Among 14 crystals that contain antimony, a crystal with a density of 10.08 g/cm³ is sought, with a tolerance of 0.20 g/cm³. Each candidate is calculated in turn, using r2SCAN in VASP 6.6.1. For all candidates, the mean atomic mass is known in advance. It is listed in the following table.

```
candidate          mean atomic mass (u)
TaSb (CsCl type)                 151.35
RbMgSbO3 (Cm)                     46.59
SnSb2 (R-3m)                     120.74
CdSb2C (I-42d)                    91.99
In4Sb3As (Pmm2)                  112.44
LaAuSb2 (P4/nmm)                 144.85
PtSb2 (Pnnm)                     146.20
Ga4SbP3 (P3m1)                    61.70
Mo3Sb (Pmm2)                     102.40
Ga4SbAs3 (I-42m)                  78.18
MoSb2 (P6/mmm)                   113.16
SbS (R-3m)                        76.91
Rb2LiSbF6 (Fm-3m)                 41.36
Al2GaSb3 (Imm2)                   81.49
```

Among crystals that contain antimony, a higher mean atomic mass mostly goes with a higher density, as earlier results show. The search uses this to choose the next candidate.

1. The search starts with SnSb2, which gives 6.83 g/cm³.
2. Being below the target, this calls for a candidate with a higher mean atomic mass. TaSb, at 151.35 u, gives 12.78 g/cm³.
3. A straight line through the last two results puts the target at a mean atomic mass of about 137.46 u. Of the crystals left, LaAuSb2 comes nearest (144.85 u) and gives 9.09 g/cm³.
4. A result that is too low calls for a higher mean atomic mass. The candidate PtSb2 has 146.20 u. It yields 10.21 g/cm³.

This crystal is therefore the one that was sought.